# The density of Co5Pd3 (P-6m2) as a function of strain along [0001] under uniaxial stress

For Co5Pd3 (P-6m2) I wanted the strain along [0001] under uniaxial stress at which the density reaches 9.935 g/cm³, within 0.004 g/cm³. I searched for it with MACE-MPA-0 calculations in MACE. Runs can be done at -0.5, 0, +0.5 and +1 % and at no other setting.

I started at 0 %, which gave 9.962 g/cm³.

At this point the result was too high. It is known that stretching a crystal usually lowers its density, and that told me which side to search on. The next setting was +0.5 %, with a result of 9.935 g/cm³. Since this lies within the tolerance, no further runs were needed. The search took two runs in total.